Which pressure yields a volume per atom of 23.33 Å³ (within 0.30 Å³) for Hg2PF (R3m)? We answer with PBEsol calculations in VASP 6.6.1. Runs are possible at 0, 1.5, 3, 4.5 and 6 GPa, and at no other setting.

We begin with 3 GPa. The result is 18.16 Å³. The current result is too low. We use the fact that pressure lowers the volume per atom and choose 1.5 GPa as the next setting. This run gives 22.20 Å³. The direction is right, the step too small. At 0 GPa, further on, we obtain 23.16 Å³. The result meets the target 23.33 Å³ within the tolerance, and we stop here after three runs.

Here are all the runs from the steps above, listed in the order in which they run.

| pressure (GPa) | volume per atom (Å³) |
|---|---|
| 3 | 18.16 |
| 1.5 | 22.20 |
| 0 | 23.16 |